Goal of this search: a lattice parameter a of 3.3386 Å for AlFePtRh (Pmmm), with a tolerance of 0.0020 Å. The setting varied is pressure. Calculations use PET-OMat-S in UPET 0.3.1. For this search, the available settings are 0, 1.5, 3 and 4.5 GPa. Values in between cannot be calculated.

The first run, at 0 GPa, gives 3.3479 Å. Here the result is too high. It is known that pressure usually shortens the lattice parameters. Following this, we try 3 GPa. It yields 3.3275 Å. Draw a straight line through the last two results. It hits the target at about 1.4 GPa. We run the nearest setting, 1.5 GPa, and get 3.3380 Å. That is close enough to 3.3386 Å. The search stops after three runs.